Finding the biaxial strain in the (100) plane that gives MgScGaSnN4 (Pm) the volume per atom we want

For MgScGaSnN4 (Pm), we look for the biaxial strain in the (100) plane that brings the volume per atom to 13.636 Å³, within 0.020 Å³. Each run uses PET-OMAD-S in UPET. Here the calculations cover 0, +1.2, +2.4 and +3.6 % and no other settings.

The first run, at 0 %, gives 13.344 Å³. Right now we are too low. Here the physics helps: stretching a crystal usually gives it more volume. That points us to +2.4 %, which gives 13.639 Å³.

That is within the tolerance, so we stop here after two runs. We can interpolate between the runs to find where exactly 13.636 Å³ falls: at about +2.38 %.